Goal: among 13 crystals that contain oxygen, a crystal with a band gap of 3.93 eV (within 0.20 eV). Each candidate was run singly with LDA in the unnamed code.

The mean atomic mass of each candidate was already known:

| candidate | mean atomic mass (u) |
|---|---|
| CO2 (I-42d) | 14.7 |
| Ga2O3 (Cmcm) | 37.5 |
| Ga2O3 (C2/m) | 37.5 |
| Mg3Si4H2O12 (P-1) | 18.1 |
| SiO2 (Pbcn) | 20.0 |
| CoO (rock salt) | 37.5 |
| Na2MoO4 (spinel) | 29.4 |
| SiO2 (P3_221) | 20.0 |
| K2WO4 (C2/m) | 46.6 |
| TeO2 (P4_12_12) | 53.2 |
| EuO (rock salt) | 84.0 |
| BiVO4 (I4_1/amd) | 54.0 |
| CaO (P6_3/mmc) | 28.0 |

Among crystals that contain oxygen, a higher mean atomic mass had mostly gone with a smaller band gap in earlier results. The search was steered by this.

The search began with EuO. Result: 0.00 eV.

To bring the value up toward the target, a lower mean atomic mass was tried: K2WO4, at 46.6 u, which gave 4.60 eV.

A linear estimate gave a mean atomic mass of about 52.0 u for the target. Among the remaining crystals, TeO2 (53.2 u) came nearest. It gave 2.93 eV.

Stopped the search after three runs. The results and the search rule placed the mean atomic mass of the wanted crystal between 46.6 u and 53.2 u. No remaining candidate had a mean atomic mass in that range. The closest was K2WO4, with 4.60 eV.